**Adjusting the pressure to reach a target volume per atom in Ag4TeSe (Pc)**

The question was at which pressure the volume per atom of Ag4TeSe (Pc) comes to 21.875 Å³, within 0.030 Å³. I answered it by calculations with PET-OMat-S in UPET. As it stands, we can compute results at 0, 0.5, 1 and 1.5 GPa and at no other settings.

A first run at 0 GPa gave a value of 22.345 Å³. With the result too high, I relied on the fact that pressure lowers the volume per atom. That points towards 1 GPa, which gave 21.867 Å³. As this is within the tolerance, no further runs were needed. The search took two runs in total. Interpolating between the runs, exactly 21.875 Å³ would be reached at about 0.983 GPa.